This search goes through 15 crystals that contain nitrogen, one at a time, until one shows a density of 15.13 g/cm³ within 0.50 g/cm³. Method: PBEsol in the unnamed code.

The table gives the mean atomic mass of each candidate, known in advance.

```
candidate         mean atomic mass (u)
Ga3InN (Pm-3m)                    67.6
Zr3N4 (R-3m)                      47.1
GaN (I4mm)                        41.9
BaMg2N2 (I4/mcm)                  42.8
AlN (P1)                          20.5
Be3N2 (R3m)                       11.0
Ga3InN4 (P3m1)                    47.5
H18C8N4O5 (C2)                     7.2
Nb3N5 (Cmcm)                      43.6
TaN (WC type)                     97.5
Ge3N4 (P6_3/m)                    39.1
Ta3N5 (Cmcm)                      76.6
Ta2N (CdI2 type)                 125.3
ScAl3N4 (P1)                      22.7
VN (P-6m2)                        32.5
```

Guide for the choice: in earlier results for crystals that contain nitrogen, mean atomic mass and density mostly rise together, a higher mean atomic mass with a higher density.

Be3N2 is calculated first and gives 2.71 g/cm³.

To raise the result, the next crystal has a higher mean atomic mass: TaN, at 97.5 u. Its calculation gives 15.23 g/cm³.

That matches the target of 15.13 g/cm³ within the tolerance. Search done after two runs.